The question addressed here is which biaxial strain in its plane gives SnS2 (single layer) a mean nearest-neighbour distance of 2.611 Å, to within 0.002 Å. Runs are carried out with PET-OMat-S+D3(BJ) in UPET 0.3.1. Runs may be carried out at 0, +0.75, +1.5 and +3 %, and at no other settings.

Starting at 0 % yields 2.581 Å. It is known that stretching a crystal usually moves its atoms apart. With the present value too low, the search therefore moves to +0.75 %, which returns 2.589 Å.

A straight line through the last two runs reaches the target at about +2.81 %. The nearest available setting is +3 %, which gives 2.612 Å. The result is within tolerance, which concludes the search.